This search looked for the pressure that brought the lattice parameter c of YAgSeO (R3m) to 16.769 Å, with a tolerance of 0.090 Å, using PET-OMAD-S in UPET. Runs were possible only at the following settings: 0, 4, 8, 12 and 16 GPa.

The first run, at 0 GPa, gave 17.339 Å. Because pressure usually shortens the lattice parameters, a result that was too high indicated which side to search next. The workflow ran 8 GPa and obtained 16.189 Å. A straight line through the last two runs reached the target at about 4.0 GPa. The nearest setting available was 4 GPa, which gave 16.741 Å. The run at 4 GPa gave 16.741 Å, which met the target of 16.769 Å. The search took three runs.

The table below lists every run described above, in the order in which it was carried out.

<table>
<tr><th>pressure (GPa)</th><th>c (Å)</th></tr>
<tr><td>0</td><td>17.339</td></tr>
<tr><td>8</td><td>16.189</td></tr>
<tr><td>4</td><td>16.741</td></tr>
</table>